## Among crystals of space group I-4m2, one crystal with the wanted minimum direct gap

Which of 11 crystals of space group I-4m2 has a minimum direct gap of 0.749 eV, within 0.100 eV? The minimum direct gap is calculated with PBEsol in CP2K, one candidate at a time. The geometries were not optimised in these calculations but taken from an earlier relaxation with r2SCAN.

As a guide, the following table gives the mean atomic mass of each crystal, already known.

| candidate | mean atomic mass (u) |
|---|---|
| Al2InSb3 | 89.01 |
| MgZn4O5 | 36.58 |
| Al2Ga3As5 | 63.77 |
| Li2MgZrO4 | 24.18 |
| Sc3Si2N3O4 | 24.75 |
| MgZn4Te5 | 92.38 |
| TiGeO4 | 30.75 |
| Hf2SiSnO8 | 52.65 |
| MgZn4S5 | 44.61 |
| GeSnO4 | 42.56 |
| Ga3As2P | 65.00 |

In crystals of space group I-4m2, as earlier calculations show, a higher mean atomic mass mostly coincides with a smaller minimum direct gap. The search takes this tendency as its guide. Calculated first, Sc3Si2N3O4 has a minimum direct gap of 2.196 eV. The last result lies above the target, which points to a crystal with a higher mean atomic mass. Al2Ga3As5, at 63.77 u, produces 0.889 eV. A linear estimate from the last two results gives a mean atomic mass of about 67.95 u. Ga3As2P is nearest among those left. Its mean atomic mass is 65.00 u, and it gives 0.737 eV. This crystal is therefore the one sought, and the search ends here.